This search looks for the strain along [11-20] under uniaxial stress giving AlGa2AsN2 (P3m1) a volume per atom of 15.110 Å³, with a tolerance of 0.010 Å³. Each run is a PBE calculation in CP2K 2026.2. Only 0, +1.2, +2.4 and +3.6 % are on offer as run settings.

First run at 0 %: 14.839 Å³. Current result too low. Physically, stretching a crystal usually gives it more volume. That points towards +1.2 %, which returns 14.921 Å³.

By a linear estimate the target sits at about +4.0 %, so the next run is at the nearest available setting, +3.6 %. Result: 15.107 Å³. That is near enough to 15.110 Å³. Search finished after three runs.